# Adjusting pressure to obtain a given maximum zone-centre phonon frequency without LO shift for WMoSe2S2 (P-6m2)

Aim: the pressure that brings the maximum zone-centre phonon frequency without LO shift of WMoSe2S2 (P-6m2) to 448.01 cm⁻¹, within 0.40 cm⁻¹. Method: SevenNet-l3i5+D3(BJ) in SevenNet 0.13.0. The set of settings I can compute is fixed to 0, 2, 4, 6 and 8 GPa, and no other setting can be checked.

At 0 GPa, the first calculation yields 455.76 cm⁻¹. Because the starting setting was already at the edge of the range and its result was too high, the search can only move in one direction. I take 2 GPa and obtain 452.75 cm⁻¹.

From a straight line through the last two results, I expect the target near 5.1 GPa. At 6 GPa, the nearest setting I can use, the result is 448.14 cm⁻¹. With 448.14 cm⁻¹ at 6 GPa, the target of 448.01 cm⁻¹ is met. I needed three runs.